# On the strain along [1-100] under uniaxial stress at which Y2ScGaN4 (R-3m) attains a set minimum direct gap

For Y2ScGaN4 (R-3m), the strain along [1-100] under uniaxial stress is varied until the minimum direct gap equals 2.247 eV within 0.007 eV. All runs use mBJ in VASP 6.6.1. The crystal structures had been relaxed with a different method, r2SCAN, before these calculations. The available settings are limited to -4.5, -3, -1.5 and 0 %.

A first run at -1.5 % gives 2.212 eV.
This lies below the target. For a second point, the run at -3 % gives 2.170 eV.
A linear estimate from the last two runs puts the target near -0.3 %. The closest setting available is 0 %, which gives 2.251 eV.
This result lies within the tolerance, so no further runs are needed. Total: three runs.